Target: uniaxial stress of ScGa2InN4 (P-42m) equal to 1.343 GPa, tolerance 0.200 GPa. Variable: strain along [100] under uniaxial stress. Method: MACE-MPA-0. Program: MACE 0.3.16. Runs are available only at the following settings: -2, -1, +1 and +2 %.

Run 1, at +1 %: 0.890 GPa.
The current result is too low. It is known that more stretching needs more tensile stress. Accordingly, +2 % is chosen next. Result: 1.850 GPa.
+1 % and +2 % are neighbouring settings, and the target of 1.343 GPa lies between their results. Neither result is within the tolerance. The closer one is obtained with +1 %: 0.890 GPa. Linear interpolation between the two results reaches the target at about +1.5 %.